Screening crystals that contain chromium for a given maximum zone-centre phonon frequency without LO shift

The question was which of these 10 crystals that contain chromium reaches a maximum zone-centre phonon frequency without LO shift of 591.7 cm⁻¹, give or take 20.0 cm⁻¹. I worked through them one by one with PET-OMat-S in UPET.

For each candidate, the mean nearest-neighbour distance is known from calculations done before:

| candidate | mean nearest-neighbour distance (Å) |
|---|---|
| Mn2CrCo (Pmm2) | 2.4550 |
| Cr3GaB4 (Pmmm) | 1.9644 |
| ZrCrSiC (R3m) | 2.2217 |
| TaCrO4 (Cmmm) | 1.9972 |
| HfTa2CrW2 (C2/m) | 2.7176 |
| CrAgSe2 (R3m) | 2.5536 |
| NbCr2MoN2 (P4mm) | 2.0522 |
| CrFeBAs (Pmn2_1) | 2.1152 |
| CrCd2NiPt2 (R3m) | 2.6509 |
| Cr4Sn2CN (P-3m1) | 2.2139 |

I chose with one rule in mind: for crystals that contain chromium, earlier results show the mean nearest-neighbour distance and the maximum zone-centre phonon frequency without LO shift mostly move in opposite directions, so a larger mean nearest-neighbour distance points to a lower maximum zone-centre phonon frequency without LO shift.

I started with CrFeBAs, whose maximum zone-centre phonon frequency without LO shift came out at 644.9 cm⁻¹. Too high. Next I took Cr4Sn2CN, whose mean nearest-neighbour distance is larger (2.2139 Å), and got 610.5 cm⁻¹. So this one fits, and I did not need to look further.